# CoMoSi (P-62m): finding the strain along [11-20] under uniaxial stress for a given density

Which strain along [11-20] under uniaxial stress gives CoMoSi (P-62m) a density of 8.154 g/cm³, within 0.004 g/cm³? Runs with PET-MAD-S 1.6 in UPET settle this. The runs are restricted to -1.5, -0.75, 0, +0.75 and +1.5 %, and no other settings are available.

A first calculation at 0 % yields 8.177 g/cm³. The current result is too high. Given that stretching a crystal usually lowers its density, +0.75 % is the sensible next choice, and it yields 8.152 g/cm³. That is close enough to the target, so we stop here. Exactly 8.154 g/cm³ corresponds, by interpolation, to about +0.690 %.